The search covers 11 crystals of space group Imm2. Goal: a minimum direct gap of 0.691 eV, within 0.080 eV. Each candidate is run separately with PBEsol in GPAW 26.7.0. Structures come from an earlier relaxation with PBE. Known in advance, the mean atomic mass of each candidate is listed below:

\begin{tabular}{lr}
\hline
candidate & mean atomic mass (u) \\
\hline
AlGa2As3 & 65.2 \\
NaNO2 & 17.2 \\
AlGa2Sb3 & 88.6 \\
Si5Ge & 35.5 \\
AlGa2P3 & 43.2 \\
SrHfAl2O6 & 41.6 \\
Zn3Se2S & 64.4 \\
Ga4InP5 & 54.9 \\
Al2GaAsP2 & 43.4 \\
AlGa2N3 & 34.7 \\
YAlInN3 & 45.5 \\
\hline
\end{tabular}

Among crystals of space group Imm2, those with a higher mean atomic mass mostly have a smaller minimum direct gap, according to earlier results. The choice follows that.

Al2GaAsP2 comes first, with a minimum direct gap of 1.486 eV. The last result is above the target, so the search moves to a higher mean atomic mass. Ga4InP5, with 54.9 u, gives 1.156 eV. Joining the last two results by a straight line points to a mean atomic mass of roughly 71.1 u. AlGa2As3 lies nearest with 65.2 u and yields 0.648 eV. This is the crystal that was looked for.